Search over 10 crystals of the NiAs type for a phonon-limited resistivity at 300 K of 35.26 μΩ cm, to within 1.00 μΩ cm. Calculations: r2SCAN in the unnamed code, one crystal at a time. Table of Fermi velocities for the candidates, taken from earlier calculations:

```
candidate  mean Fermi velocity (×10⁵ m/s)
ScS                                  3.89
WP                                   7.23
ScSe                                 4.07
CuSn                                11.95
LaH                                  3.25
RhTe                                 5.59
NiSn                                 7.24
VAs                                  2.06
AuSn                                11.85
NbC                                  4.49
```

Guide for the search: among crystals of the NiAs type, the Fermi velocity and the phonon-limited resistivity at 300 K have mostly moved in opposite directions in earlier results, a higher Fermi velocity going with a lower phonon-limited resistivity at 300 K.

Started with RhTe. Its phonon-limited resistivity at 300 K comes out at 25.31 μΩ cm. Since the last result is too low, tried LaH (a lower Fermi velocity, 3.25 ×10⁵ m/s) and got 49.19 μΩ cm. Linear estimate from the last two results: target near a Fermi velocity of 4.62 ×10⁵ m/s. Closest remaining candidate is NbC (4.49 ×10⁵ m/s). Result: 36.05 μΩ cm. This crystal meets the target of 35.26 μΩ cm. Search ended after three runs.